Target: a lattice parameter c of 4.583 Å for Si6GeC5 (Pmm2), within 0.005 Å, reached by adjusting the share of Si replaced by Ga. Method: PET-OMat-S, in UPET 0.3.1. We can perform runs at 0, 4.17, 8.33 and 16.67 %, but at no other settings.

Run 1 is made at 16.67 %. It gives 4.681 Å. The value obtained at the extreme setting used first is too high. This leaves only the settings on one side to be examined, beginning with 8.33 %, for which the calculation gives 4.625 Å. The last step was not yet far enough. The next setting, 4.17 %, lies beyond it and gives 4.606 Å. The last step went the right way but not far enough, so the next run is at 0 %, further on. It gives 4.584 Å. This value satisfies the tolerance, so the protocol stops at this point.